Target: a bulk modulus of 94.40 GPa, within 6.00 GPa. Candidates: 12 crystals of two elements. Each is calculated in turn with PET-MAD-S 1.6+D3(BJ) in UPET 0.3.1. For each candidate, the volume per atom was calculated earlier. The table below collects these values.

| candidate | structure | volume per atom (Å³) |
|---|---|---|
| BP | R-3m | 11.5 |
| HfO2 | P4_2/nmc | 11.0 |
| ZrS3 | P2_1/m | 20.8 |
| InP | wurtzite | 25.4 |
| HgTe | wurtzite | 34.9 |
| RuAs2 | Pnnm | 16.6 |
| CaS | rock salt | 22.8 |
| RbN3 | P4/mmm | 19.1 |
| C5Br4 | P2_1/c | 21.2 |
| AsP5 | Cm | 20.3 |
| WSe2 | P6_3/mmc | 20.8 |
| ZnS | P6_222 | 17.4 |

Among crystals of two elements, a larger volume per atom mostly goes with a lower bulk modulus. Earlier results show this. The search uses it as a guide. BP is calculated first. It gives 168.50 GPa. Since the value is too high, RbN3 follows. Its volume per atom of 19.1 Å³ is larger. The calculation gives 21.68 GPa. A straight line through the last two results puts the target at a volume per atom of about 15.3 Å³. Among those left, RuAs2 comes nearest, at 16.6 Å³. It gives 147.42 GPa. The last two results define a straight line. It reaches the target near a volume per atom of 17.7 Å³. ZnS is the nearest candidate left, at 17.4 Å³. It gives 90.58 GPa. This crystal is the one sought. The search ends after four runs.